**Finding the pressure for a target volume per atom in RuSi (CsCl type)**

The question is at which pressure the volume per atom of RuSi (CsCl type) reaches 12.418 Å³, within 0.030 Å³. Calculations with PBE in GPAW answer it. The only settings that can be computed are 0, 3, 6 and 12 GPa.

The first setting tried is 0 GPa. The calculation gives 12.700 Å³. The last value was too high. It is known that pressure lowers the volume per atom. We therefore try 3 GPa. With this setting the result is 12.554 Å³. Drawing a straight line through the last two results gives about 5.8 GPa for the target. The nearest setting available is 6 GPa. It yields 12.417 Å³. The result falls inside the tolerance. The search is complete.